This search looked for a crystal among 12 crystals of space group P-43m with a bulk modulus of 196.9 GPa, within 7.0 GPa. The bulk modulus was computed one candidate at a time, with PBEsol in VASP 6.6.1. From earlier calculations, the mean nearest-neighbour distance of every candidate was already known. These values are listed below.

| candidate | mean nearest-neighbour distance (Å) |
|---|---|
| Cu4I3Br | 2.5050 |
| Al4Sb3As | 2.5670 |
| B4P3N | 1.7812 |
| Nb4Co4SiGe3 | 2.4268 |
| Ga4Sb3As | 2.5535 |
| Be4Se3O | 1.9343 |
| Cs4TiSe4 | 2.9221 |
| B4Sb3As | 2.1700 |
| Na7LiSe4 | 2.8693 |
| MgZn3Se4 | 2.4632 |
| Hg4Te3Se | 2.7409 |
| Li3TaS4 | 2.3595 |

For crystals of space group P-43m, earlier results had shown that a larger mean nearest-neighbour distance mostly went with a lower bulk modulus. The next candidate was chosen with this in mind. The first calculation was for Cs4TiSe4, and the result was 13.4 GPa. To bring the value up, a candidate with a smaller mean nearest-neighbour distance was needed. The choice was Be4Se3O, at 1.9343 Å, and its result was 97.7 GPa. The value was too low. The next candidate therefore had a smaller mean nearest-neighbour distance: B4P3N, with 1.7812 Å, which gave 195.8 GPa. This crystal was therefore the one sought, found after three runs.